The task is to find which of 11 crystals with the antifluorite structure has a minimum optical phonon frequency of 100.2 cm⁻¹, within 7.0 cm⁻¹. We calculate the minimum optical phonon frequency one candidate at a time with r2SCAN in VASP 6.6.1. Earlier calculations give the mean nearest-neighbour distance of each candidate, as listed below.

```
candidate,mean nearest-neighbour distance (Å)
Mg2C,2.345
Ba2Si,3.478
In2Ge,2.957
Mg2Pb,2.955
Mg2Sn,2.923
Mg2Si,2.740
In2Si,2.906
Rb2Se,3.487
Mg2Ge,2.752
Na2S,2.810
Rb2S,3.366
```

For crystals with the antifluorite structure, earlier results link a larger mean nearest-neighbour distance to a lower minimum optical phonon frequency in most cases, and the search follows this trend. We start with Ba2Si, which gives 79.3 cm⁻¹. That is too low, so the next candidate has a smaller mean nearest-neighbour distance: Rb2S, at 3.366 Å. It gives 81.8 cm⁻¹. Below target. Next comes In2Ge, with a smaller mean nearest-neighbour distance (2.957 Å), and the result is 97.0 cm⁻¹. This crystal satisfies the target of 100.2 cm⁻¹ within the tolerance, and the search closes after three runs.